Selecting among films with (11-20) faces by ionisation energy

The search asks which of 10 films with (11-20) faces has an ionisation energy of 6.858 eV, within 0.080 eV. The ionisation energy is calculated with r2SCAN in VASP, one candidate at a time. The calculations start from crystal structures that had previously been relaxed with PBEsol. Values of the band gap for all candidates, taken from earlier calculations, appear in the following table.

| candidate | crystal structure | film | band gap (eV) |
|---|---|---|---|
| Mg3Te2S(11-20) | P3m1 | 8.7 Å | 3.04 |
| Al5AsP2N2(11-20) | R3m | 3.6 Å | 2.16 |
| AlGaSbAs(11-20) | P3m1 | 6.3 Å | 0.71 |
| LiInO2(11-20) | R-3m | 9.5 Å | 2.02 |
| AlGa2In2P5(11-20) | R3m | 4.0 Å | 2.19 |
| Al2SbP(11-20) | R3m | 4.1 Å | 2.13 |
| NiP2O6(11-20) | P-31m | 9.0 Å | 2.38 |
| AlH3(11-20) | R-3c | 8.8 Å | 2.78 |
| Si3Sn(11-20) | R3m | 8.1 Å, H-capped | 1.38 |
| KBiS2(11-20) | – | 10 Å, K at the surface | 1.47 |

For films with (11-20) faces, earlier results show that the band gap and the ionisation energy mostly rise together, with a larger band gap usually meaning a higher ionisation energy. This pattern guided which candidates were tried.

Calculating LiInO2(11-20) first yields an ionisation energy of 5.665 eV.

Being below the target, this calls for a larger band gap. The next candidate is therefore AlH3(11-20), whose band gap of 2.78 eV leads to 6.873 eV.

With this the search ended, since this crystal meets the target of 6.858 eV, after two runs in total.